Our task is to find, among 10 crystals that contain nitrogen, a crystal whose maximum zone-centre phonon frequency without LO shift equals 734.3 cm⁻¹ within 10.0 cm⁻¹. Calculations with PET-OMat-S+D3(BJ) in UPET 0.3.1 are carried out for one candidate at a time.

Earlier work has established the mean nearest-neighbour distance of all candidates. The values are as follows.

```
candidate          mean nearest-neighbour distance (Å)
Sc3Al2N5 (Immm)                                 2.1010
YScInN3 (P3m1)                                  2.3129
GaIn2N3 (Immm)                                  2.2154
TaNbN2 (C2)                                     2.2071
Ga3As2N (I-4m2)                                 2.2493
Ga3Se3N (P-62m)                                 2.0582
ScInN2 (P4/mmm)                                 2.2846
Hf5GeN8 (Pm)                                    1.9994
Sc6AlInN8 (C2/m)                                2.1704
Hf3Si6Ge3N16 (P1)                               1.7727
```

Since earlier results for crystals that contain nitrogen show that a larger mean nearest-neighbour distance mostly accompanies a lower maximum zone-centre phonon frequency without LO shift, we let the mean nearest-neighbour distance guide the choice.

For TaNbN2, the first candidate, the maximum zone-centre phonon frequency without LO shift is found to be 595.8 cm⁻¹. This is too low, so a crystal with a smaller mean nearest-neighbour distance is taken next: Ga3Se3N, with a mean nearest-neighbour distance of 2.0582 Å. It gives 736.4 cm⁻¹. This crystal is therefore the one sought, and the search ends here.